The task is to find, among 9 crystals of space group C2/m, a crystal whose band gap is 3.7 eV within 0.1 eV. I run GAM in VASP for one candidate after another.

The following table gives the known mean atomic mass of every candidate.

```
candidate,mean atomic mass (u)
PdPt3Si8,76.4
Ni3Sn4,93.0
Sc2S3,37.2
Sc2Se3,65.4
In2Ge2O7,44.3
Mg6Se5S,47.7
AlWO4,45.8
Sc2O3,27.6
Ca2Mg4TeS5,38.8
```

Earlier results for crystals of space group C2/m show that those with a higher mean atomic mass mostly have a smaller band gap. I use this to choose the next candidate. Starting with PdPt3Si8, I find 0.0 eV. The result is below the target. I therefore choose Sc2S3, with a lower mean atomic mass of 37.2 u, and get 1.4 eV. Too low. The next candidate should have a lower mean atomic mass, so I pick Sc2O3 (27.6 u), which gives 3.8 eV. With this result I have found the crystal I was looking for.